Which crystal, of 10 crystals of the NiAs type, reaches a bulk modulus of 230 GPa, within 4 GPa? Candidates are calculated singly with MACE-MPA-0 in MACE 0.3.16.

Below is the mean nearest-neighbour distance for each candidate, as found in earlier calculations.

| candidate | mean nearest-neighbour distance (Å) |
|---|---|
| NiSe | 2.51 |
| LaAs | 3.11 |
| NbSe | 2.64 |
| ZrC | 2.35 |
| InN | 2.36 |
| PtBi | 2.85 |
| AlRu | 2.56 |
| PtPb | 2.83 |
| FePd | 2.69 |
| SiGe | 2.64 |

The choice is guided by earlier results for crystals of the NiAs type: where the mean nearest-neighbour distance is larger, the bulk modulus is mostly lower.

NiSe comes first. Its bulk modulus is 113 GPa.

Below the target. ZrC has a smaller mean nearest-neighbour distance, 2.35 Å, and gives 229 GPa.

A match. Search finished after two runs.